I searched for the pressure that gives Ta2Nb2CN3 (I4/mmm) a lattice parameter c of 8.746 Å, accepting a deviation of 0.004 Å. All runs used PBEsol with VASP. It should be said that the calculations are restricted to 0, 2.5, 5, 7.5 and 10 GPa.

At 0 GPa, the calculation gives 8.808 Å.

At this point the result is too high. It is known that pressure usually shortens the lattice parameters, so the search moves to 5 GPa. This gives 8.764 Å.

A straight line through the last two runs reaches the target at about 7.0 GPa. The nearest available setting is 7.5 GPa, which gave 8.744 Å.

This lies within the tolerance, so the search ends here.